# Search for the share of Au replaced by Pd that sets the bulk modulus of Au (fcc)

We determine, with EAM calculations in LAMMPS, the share of Au replaced by Pd that brings the bulk modulus of Au (fcc) to 167.57 GPa within 1.00 GPa. The available settings are limited to 0, 25, 50, 75 and 100 %.

A first calculation at 50 % gives 177.38 GPa. The result is too high. With only one point the direction is unknown, so the next run is at 25 %, giving 173.61 GPa.

This step was in the right direction but too short. Continuing to 0 % gives 167.17 GPa. This run is within the tolerance, and the search concludes after three runs.